At which biaxial strain in the (0001) plane does the volume per atom of BaHfN2 (R3m) reach 19.1 Å³, to within 0.1 Å³? Calculations with LDA in SIESTA are used to find out. Runs are possible at -2.4, -1.2, 0, +1.2 and +2.4 % and at no other settings.

Starting at 0 %, we obtain 18.7 Å³. As things stand the result is too low. We know that stretching a crystal usually gives it more volume, and this points towards +1.2 %. That setting gives 19.1 Å³. That is close enough to the target to count, and the search ends here.